Finding the biaxial strain in the (001) plane at which W2MoSi3Ge3 (I4mm) has the in-plane stress we want

Which biaxial strain in the (001) plane brings the in-plane stress of W2MoSi3Ge3 (I4mm) to 4.85 GPa? We accept anything within 0.90 GPa. To find out, we run PBEsol in VASP. There are runs at -2, -1, +1 and +2 %. Those are the only settings we can use.

The first run is at +2 %. It gives 8.65 GPa. Right now we are too high. From physics, more stretching needs more tensile stress. So the next run should use -1 %. That run gives -4.81 GPa. A linear estimate from the last two points puts the target near +1.2 %. We run at +1 %, the closest available setting. That gives 4.50 GPa. This is close enough to 4.85 GPa. We are done, after three runs.